We require a crystal, from 12 crystals that contain magnesium, whose bulk modulus is 57.17 GPa (tolerance 5.00 GPa). Each candidate is calculated in turn with VASP at the PBEsol level. The table below lists the mean nearest-neighbour distance of every candidate, as obtained in earlier calculations.

| candidate | mean nearest-neighbour distance (Å) |
|---|---|
| MgZn3Se2S2 (Cmm2) | 2.380 |
| Mg6Sb3As (R-3m) | 2.732 |
| Mg6InCd (P-6m2) | 3.094 |
| MgZrAlIr (F-43m) | 2.769 |
| Ba3MgS4 (Pm-3m) | 3.076 |
| MgTiO3 (cubic perovskite) | 2.058 |
| Li2MgPb (P6_3/mmc) | 2.833 |
| BaMg3O4 (Pm-3m) | 2.377 |
| Mg2Ge (Pnma) | 2.706 |
| K2MgF4 (I4/mmm) | 2.168 |
| MgTiO3 (C2/m) | 1.896 |
| MgZnAg2 (Heusler) | 2.761 |

Among crystals that contain magnesium, a larger mean nearest-neighbour distance has generally gone with a lower bulk modulus in earlier results, and the search is steered accordingly.

We began with Mg6InCd, which gives 43.29 GPa. The value falls short of the target. We therefore moved to Ba3MgS4, whose mean nearest-neighbour distance is smaller at 3.076 Å, and obtained 49.56 GPa. Next comes Li2MgPb, chosen for its smaller mean nearest-neighbour distance of 2.833 Å because the last result was too low, and it yields 29.06 GPa. Contrary to the rule of thumb, Li2MgPb took the value further from the target, which shows that more than the mean nearest-neighbour distance is involved. Next comes Mg2Ge, chosen for its smaller mean nearest-neighbour distance of 2.706 Å because the last result was too low, and it yields 55.18 GPa. The result lies within tolerance of the target of 57.17 GPa, so the search closes with this crystal.